# Looking through crystals of space group Cmmm for a set value of density of states near the Fermi level

The question is which of 11 crystals of space group Cmmm has a density of states near the Fermi level of 0.438 states/eV per atom, to within 0.040 states/eV per atom. The density of states near the Fermi level is calculated for one candidate at a time with r2SCAN in the unnamed plane-wave code.

The volume per atom of each candidate is known from earlier calculations:

| candidate | volume per atom (Å³) |
|---|---|
| Zr3VC4 | 12.0 |
| LaCdNiSi | 20.5 |
| Ba3Cu | 54.3 |
| Zr3NbC4 | 12.6 |
| Ta5Mo | 17.6 |
| TaSO | 15.3 |
| NbWMo2 | 16.2 |
| Zr3TaC4 | 12.5 |
| TiW | 16.0 |
| AlAu | 16.9 |
| SbPO4 | 10.7 |

Among crystals of space group Cmmm, a larger volume per atom has mostly gone with a higher density of states near the Fermi level in earlier results. The search uses this as a guide.

The first candidate is LaCdNiSi, and its density of states near the Fermi level comes out as 0.631 states/eV per atom. Too high. Moving to a smaller volume per atom, we try TaSO (15.3 Å³), which gives 0.416 states/eV per atom. That matches the target of 0.438 states/eV per atom. Search closed after two runs.